We sought the strain along [001] under uniaxial stress at which the minimum direct gap of ZnIn2O4 (spinel) reaches 2.609 eV, within 0.004 eV, using HSE06@PBE calculations in GPAW. All calculations were performed on structures relaxed beforehand with PBE. Only the settings -2.4, -1.2, 0, +1.2 and +2.4 % are accessible in the present set of runs.

The first run, at 0 %, gives 2.649 eV.

A second run at -1.2 %, made because the first value was too high and the direction not yet known, yields 2.650 eV.

That step moved away from the target. Reversing direction to +1.2 % yields 2.610 eV.

This lies within the tolerance, and the search for 2.609 eV ended after three runs.